### Finding the biaxial strain in the (0001) plane that gives AlN (wurtzite) a target c-axis lattice thermal conductivity at 300 K

To find the biaxial strain in the (0001) plane that brings the c-axis lattice thermal conductivity at 300 K of AlN (wurtzite) to 231 W/(m K) (within 4 W/(m K)), I ran a series of PBEsol calculations with GPAW. Only the following settings are available for the runs: -1.2, 0, +1.2 and +2.4 %.

Starting at 0 %, the run gives 286 W/(m K). Too high, but a single run doesn't show the trend. A second run at −1.2 % gives 312 W/(m K). A linear estimate from the last two runs says about +2.5 %. So the next run is at +2.4 %, the nearest available, giving 232 W/(m K). The result is within the tolerance around the target, which ends the search after three runs.